# The electron affinity of films with (100) faces and the search for a prescribed value

Among 10 films with (100) faces, a crystal is sought whose electron affinity is 1.2 eV, to within 0.1 eV. For this purpose the electron affinity is calculated candidate by candidate with PBE+D3 using GPAW 26.7.0. Relaxation of the crystal structures had been carried out with PBE before the present calculations were made. For each candidate, the band gap has already been calculated. The values are given below.

| candidate | crystal structure | film | band gap (eV) |
|---|---|---|---|
| Ga4In2AsP4N(100) | – | 8 Å, N at the surface | 0.97 |
| ZnSnO3(100) | C2/m | 10.4 Å | 1.61 |
| InCuSe2(100) | Pmn2_1 | 6.2 Å | 0.67 |
| MgH2(100) | rutile | 13.5 Å | 3.39 |
| BeO(100) | P4_2/mnm | 7.0 Å | 5.70 |
| Ga3As2P(100) | Imm2 | 8.0 Å | 1.16 |
| BAsO4(100) | I-4 | 4.6 Å | 2.70 |
| Ga4In2SbAsP4(100) | – | 8 Å, Sb at the surface | 1.16 |
| SiO2(100) | rutile | 10.6 Å | 4.61 |
| CaCdF4(100) | Pmmn | 5.8 Å | 3.61 |

Earlier results for films with (100) faces show that those with a larger band gap mostly have a smaller electron affinity. This is used to guide the choice of candidates.

For the first candidate, SiO2(100), the calculation gives 4.0 eV. A crystal with a larger band gap is needed because the last value is too high. The choice falls on BeO(100) (band gap 5.70 eV), which gives 1.2 eV. This crystal meets the target of 1.2 eV within the tolerance and is thus the one that was sought. The search required two runs.